The question considered here is at which biaxial strain in the (001) plane the band gap of AlSb (zinc blende) reaches 0.608 eV, to within 0.030 eV. It is answered by calculations with PBE in FLEUR MaX-R8.1. Structural relaxation preceded these calculations and was carried out with PBEsol. Only the settings 0, +1.5, +3 and +4.5 % are accessible to calculation.

The first run, at 0 %, gives 1.226 eV.

The first run used a setting at one end of the available range, and its result was too high. Only settings on one side therefore remain, and the next run uses +1.5 %, which gives 1.022 eV.

A straight line through the last two runs reaches the target at about +4.5 %. The nearest available setting is +4.5 %, which gives 0.610 eV.

The target is reached at +4.5 %, with 0.610 eV. A total of three runs was needed.

A complete list of the runs, arranged in the order in which they were made, is given below.

```json
[
  {"strain (%)": 0, "band gap (eV)": 1.226},
  {"strain (%)": 1.5, "band gap (eV)": 1.022},
  {"strain (%)": 4.5, "band gap (eV)": 0.610}
]
```